Which of 11 crystals of space group Cmmm has a Fermi velocity of 6.29 ×10⁵ m/s, within 0.10 ×10⁵ m/s? The Fermi velocity is calculated for one candidate at a time with SCAN in VASP. Before these calculations, the structures were relaxed with PBEsol.

For all candidates the mean atomic mass is available in advance:

| candidate | mean atomic mass (u) |
|---|---|
| TiTaGe2 | 93.52 |
| TiNbGe2 | 71.51 |
| TaSi | 104.52 |
| NbSi | 60.50 |
| MnFe2Co | 56.39 |
| V2GeO | 47.63 |
| VSi | 39.51 |
| VRe3 | 152.39 |
| HfSi | 103.29 |
| Co2WMo | 99.41 |
| Co2NiPt | 92.91 |

For crystals of space group Cmmm, earlier calculations indicate that the Fermi velocity is mostly higher where the mean atomic mass is higher. The selection of candidates follows this trend.

The first calculation, for NbSi, yields 7.45 ×10⁵ m/s. The result exceeds the target. The next candidate is therefore V2GeO, whose mean atomic mass is lower at 47.63 u, and it yields 3.38 ×10⁵ m/s. The straight line through the two most recent results meets the target at a mean atomic mass of about 56.83 u. Nearest of the rest is MnFe2Co, at 56.39 u, with a result of 4.25 ×10⁵ m/s. Outcome: no match found. The results gathered, taken together with the rule that steered the search, place the mean atomic mass of the wanted crystal between 56.39 u and 60.50 u. No remaining candidate has a mean atomic mass in that interval. Closest result: NbSi, with 7.45 ×10⁵ m/s.